This section looks for the pressure that gives SiO2 (rutile) a longitudinal speed of sound of 11.988 km/s, within 0.030 km/s. All runs use PBEsol in Quantum ESPRESSO. Calculations are available only at 0, 4, 8 and 16 GPa.

The first run is at 0 GPa. It gives 11.633 km/s.

The first run used an extreme setting. Its value was too low. Only settings on one side remain. The next run uses 8 GPa. It gives 12.000 km/s.

The result matches the target of 11.988 km/s within the tolerance. No further run is needed.

The runs interpolate to about 7.74 GPa for a value of exactly 11.988 km/s.